Finding the strain along [100] under uniaxial stress that sets the uniaxial stress of Cu5PdSn2 (Pm)

For Cu5PdSn2 (Pm), the strain along [100] under uniaxial stress is changed until the uniaxial stress is 0.23 GPa, within 0.05 GPa. All runs are done with SevenNet-0 in SevenNet. Only the values -1, -0.5, +0.5 and +1 % can be sampled in the calculations.

The starting point is +1 %. It gives 0.50 GPa. The value is too high at this point. We moved to +0.5 %, since more stretching needs more tensile stress. The new value is 0.25 GPa. The result is within the tolerance, so the search stops. In total we made two runs.